For ZnHgSe2 (P3m1), the goal is a lattice parameter c of 7.1900 Å within 0.0200 Å, and Stillinger-Weber calculations in LAMMPS 22 Jul 2025 are used to find the share of Se replaced by Te that achieves it. Because the runs could be performed only at 0, 16.7, 66.7, 83.3 and 100 %, the search for the wanted value is restricted to these settings.

A first calculation at 16.7 % gives 6.8817 Å. Since the value is too low and one point gives no direction, we try 0 % next, which yields 6.7938 Å.

The last step went the wrong way, so the next run is at 83.3 %, on the other side. It gives 7.2026 Å. At 83.3 %, the value of 7.2026 Å satisfies the target of 7.1900 Å, which completes the search in three runs. An interpolation between the runs places an exact value of 7.1900 Å at roughly 80.7 %.